The task is to find the strain along [0001] under uniaxial stress that gives GaAl3N4 (P3m1) a band gap of 3.42 eV, to within 0.01 eV. The runs use WC in SIESTA 5.4.2. Calculations are available only at the following settings: -1.6, -0.8, 0, +0.8 and +1.6 %.

At 0 %, the result is 3.34 eV.

The result falls short of the target. A second run at -1.6 %, needed to find the direction, yields 3.45 eV.

From the last two runs, a linear estimate gives about -1.16 %. The closest available setting, -0.8 %, yields 3.42 eV.

With this value inside the tolerance, no further runs are needed.

For reference, the runs are repeated below in the sequence in which they were performed.

| strain (%) | band gap (eV) |
|---|---|
| 0 | 3.34 |
| -1.6 | 3.45 |
| -0.8 | 3.42 |